Choosing the strain along [11-20] under uniaxial stress for a target density in Si6SnC7 (R3m)

For Si6SnC7 (R3m), we search for the strain along [11-20] under uniaxial stress that gives a density of 3.904 g/cm³, with a tolerance of 0.006 g/cm³. The calculations use PET-MAD-S 1.6 in UPET 0.3.1. The available settings are -1.5, 0, +1.5 and +3 %. Nothing in between can be computed.

The first run, at 0 %, gives 3.946 g/cm³.

We know that stretching a crystal usually lowers its density. With the current value too high, that points towards +3 %, and the run there gives 3.870 g/cm³.

Drawing a straight line through the last two results, the target lies near +1.7 %. The nearest available setting, +1.5 %, gives 3.908 g/cm³.

The result lies within the tolerance, which completes the search.